Suppose we need a band gap of 0.307 eV, within 0.030 eV, and have 9 crystals that contain gallium to choose from. Using PBEsol in GPAW 26.7.0, we calculate the band gap of one candidate after another. The crystal structures were relaxed beforehand with another method, PBE. We already have the mean atomic mass for all of them, as listed below.

| candidate | structure | mean atomic mass (u) |
|---|---|---|
| AlGaInAs3 | Cm | 72.7 |
| Al2GaInAs2P2 | R3m | 56.3 |
| GaIn2N3 | Cmc2_1 | 56.9 |
| Al2GaInO6 | P-6m2 | 33.5 |
| GaIn2As3 | I-4m2 | 87.4 |
| AlGa5Bi6 | Cm | 135.8 |
| Ga8As7P | Cm | 69.6 |
| Ga4SbAs4P | Cm | 73.1 |
| Al2Ga2As3P | Cm | 56.1 |

Earlier results for crystals that contain gallium show that those with a higher mean atomic mass mostly have a smaller band gap. We use this to guide the choice. Candidate one is AlGa5Bi6, and its band gap is 0.000 eV. This lies below the target. A crystal with a lower mean atomic mass comes next, namely GaIn2As3 (87.4 u), and the result is 0.000 eV. That is too low, so the next crystal should have a lower mean atomic mass: AlGaInAs3, with 72.7 u. It gives 0.287 eV. This crystal meets the target within the tolerance, and the search ends after three runs.